Calculations with GFN1-xTB in tblite are used to find the pressure that brings the lattice parameter c of Ru (hcp) to 4.27 Å, within 0.01 Å. Calculations are available only at the following settings: 0, 4, 8, 12 and 16 GPa.

A first run is made at 8 GPa. It gives 4.31 Å.

Because pressure usually shortens the lattice parameters and the value so far is too high, 12 GPa is the setting to try next. It gives 4.29 Å.

By a linear estimate, the target lies at about 16.0 GPa. The next run uses the nearest available setting, 16 GPa, and gives 4.27 Å.

This is within the tolerance, which ends the search after three runs.